Solution: choosing the thickness of a film with (0001) faces that gives LiNbO3 (R-3) its wanted minimum direct gap

The task is to find the thickness of a film with (0001) faces at which LiNbO3 (R-3) has a minimum direct gap of 3.852 eV, within 0.003 eV. The runs use optB88-vdW in CP2K 2026.2. Only the following settings are available: 4.7, 9.5, 14.2 and 18.9 Å.

Starting at 18.9 Å, the result is 3.843 eV.

Result of the first run: too low, at an extreme setting. That leaves the settings on one side only. Next: 9.5 Å, which gives 3.928 eV.

Between 9.5 Å and 18.9 Å the result crosses the target, so the next run is at 14.2 Å. It gives 3.851 eV.

Here the result meets the target of 3.852 eV within the tolerance, and the search is finished.